Determination of the pressure that sets the density of HfSnO4 (R-3m)

The aim is to find the pressure at which HfSnO4 (R-3m) has a density of 9.460 g/cm³, within 0.010 g/cm³. The density is calculated with PBEsol in Quantum ESPRESSO. For this search, runs are limited to 0, 2.5, 5 and 7.5 GPa.

The search starts at 0 GPa, which gives 9.263 g/cm³.

With the result too low, the search turns to the side indicated by physics: pressure raises the density. Accordingly, 5 GPa is run next and returns 9.454 g/cm³.

This is within the tolerance of the target, and the search stops after two runs.